One of 14 films that contain tin is to be found whose surface energy is 0.23 J/m², to within 0.05 J/m². SevenNet-0 calculations in SevenNet 0.13.0 treat one candidate at a time. Known mean nearest-neighbour distances of the candidates, from earlier calculations:

<table>
<tr><th>candidate</th><th>crystal structure</th><th>film</th><th>mean nearest-neighbour distance (Å)</th></tr>
<tr><td>SnO2(0001)</td><td>P3_121</td><td>8.5 Å</td><td>1.97</td></tr>
<tr><td>LiPt2Sn(10-10)</td><td>P6_3/mmc</td><td>11.7 Å</td><td>2.66</td></tr>
<tr><td>Mg2SiSnN4(100)</td><td>I-4</td><td>7.1 Å</td><td>1.86</td></tr>
<tr><td>TiSnS4(110)</td><td>Imma</td><td>7.6 Å</td><td>2.41</td></tr>
<tr><td>Si3GeSnC3(11-20)</td><td>R3m</td><td>5.0 Å</td><td>1.93</td></tr>
<tr><td>ZnSnO3(0001)</td><td>R-3</td><td>19.1 Å</td><td>2.03</td></tr>
<tr><td>Tl2CdSnTe4(100)</td><td>I-42m</td><td>4.3 Å</td><td>3.03</td></tr>
<tr><td>Fe3Sn(0001)</td><td>P6_3/mmc</td><td>8.5 Å</td><td>2.52</td></tr>
<tr><td>MgSnPbSe3(11-20)</td><td>P3m1</td><td>4.1 Å</td><td>2.71</td></tr>
<tr><td>Ni2AuSn(110)</td><td>Heusler</td><td>4.4 Å</td><td>2.57</td></tr>
<tr><td>Cu2AgAuSn2(100)</td><td>I4mm</td><td>4.2 Å</td><td>2.65</td></tr>
<tr><td>Si4Ge2SnC3(11-20)</td><td>R3m</td><td>7.0 Å</td><td>2.06</td></tr>
<tr><td>HfSn3O8(010)</td><td>Cmmm</td><td>6.9 Å</td><td>2.02</td></tr>
<tr><td>AuSn4(110)</td><td>Ccce</td><td>11.5 Å</td><td>2.85</td></tr>
</table>

Earlier results for films that contain tin show that those with a larger mean nearest-neighbour distance mostly have a lower surface energy. This guides the choice. The first candidate is Si4Ge2SnC3(11-20). Its surface energy comes out as 0.67 J/m². Since the value is too high, the next candidate has a larger mean nearest-neighbour distance: TiSnS4(110), with 2.41 Å. Result: 0.26 J/m². With this result the target 0.23 J/m² is met, and this crystal is the answer.